Adjusting biaxial strain in the (010) plane in Li2AlGaO4 (C2/m) until the band gap matches the target

I want to find the biaxial strain in the (010) plane at which the band gap of Li2AlGaO4 (C2/m) reaches 4.98 eV, within 0.04 eV, using PBEsol calculations in VASP 6.6.1. I can only run the calculations at -3, -1.5, 0, +1.5 and +3 %.

Run 1 at 0 %: 4.74 eV. The value is below the target. To find out which way to move, I ran +1.5 %, which gives 4.50 eV. By a straight line through the last two results, the target lies at about -1.5 %. I ran the nearest setting, -1.5 %, and got 4.96 eV. That matches 4.98 eV within tolerance. Done.